## Finding a crystal with a chosen band gap among crystals that contain zirconium

Among 13 crystals that contain zirconium, we search for one whose band gap is 1.1 eV within 0.2 eV. The candidates are calculated one by one with r2SCAN+D3(BJ), using the unnamed plane-wave code.

We start from results that are already available. Earlier calculations give the following values of formation energy for the candidates.

<table>
<tr><th>candidate</th><th>formation energy (eV/atom)</th></tr>
<tr><td>KZr2BiO6 (C2/m)</td><td>-2.69</td></tr>
<tr><td>Zr3Si (P4_2/n)</td><td>-0.63</td></tr>
<tr><td>ZrMoN2 (P-3m1)</td><td>-1.00</td></tr>
<tr><td>ZrPtSe2S2 (Pm)</td><td>-1.02</td></tr>
<tr><td>ZrO2 (P4_2/nmc)</td><td>-3.76</td></tr>
<tr><td>Zr3HfS8 (P-4m2)</td><td>-1.66</td></tr>
<tr><td>ZrO2 (I4_1/amd)</td><td>-3.71</td></tr>
<tr><td>Sr2ZrPdO6 (Fm-3m)</td><td>-2.67</td></tr>
<tr><td>Sc2Zr2O7 (Fd-3m)</td><td>-3.58</td></tr>
<tr><td>ScZrTaO6 (P4_2nm)</td><td>-3.56</td></tr>
<tr><td>BaSrZrPdO6 (F-43m)</td><td>-2.67</td></tr>
<tr><td>BaCaZr2O6 (Cmmm)</td><td>-3.56</td></tr>
<tr><td>ZrHf2Te2Se2S2 (C2)</td><td>-1.47</td></tr>
</table>

In crystals that contain zirconium, as earlier results show, the band gap mostly decreases as the formation energy becomes higher. This served as our guide in the search.

For ZrHf2Te2Se2S2, the first candidate, the calculated band gap is 0.5 eV. Since the value is too low, the next choice is Zr3HfS8, with a lower formation energy of -1.66 eV/atom. Its result is 1.2 eV. That matches the target of 1.1 eV, and the search stops after two runs.